Target: a formation energy of −1.697 eV/atom, within 0.060 eV/atom. Candidates: 14 crystals of space group Pnma. Method: PBE+U in VASP 6.6.1, one candidate per run.

For each candidate, the mean atomic mass is known in advance. The table lists it.

```
candidate,mean atomic mass (u)
CaGd2Se4,95.8
FeNiSiO4,29.5
VMnAgO4,39.7
CaFe2O4,30.8
EuCdPt,153.2
CrTlO3,60.9
FePbBO4,48.3
NaVRhO4,34.4
EuHo2Se3S,107.3
TiCoAgO4,39.8
LiFePO4,22.5
EuSiAs,85.0
KVMnO4,29.9
GaCo2O3F,36.4
```

Among crystals of space group Pnma, a higher mean atomic mass has mostly gone with a higher formation energy in earlier results. The search uses this as a guide. Run 1: FeNiSiO4, with a formation energy of −2.228 eV/atom. The value is too low. The candidate CrTlO3 has a higher mean atomic mass, 60.9 u, and its result is −1.685 eV/atom. This matches −1.697 eV/atom within the tolerance. The search ends here.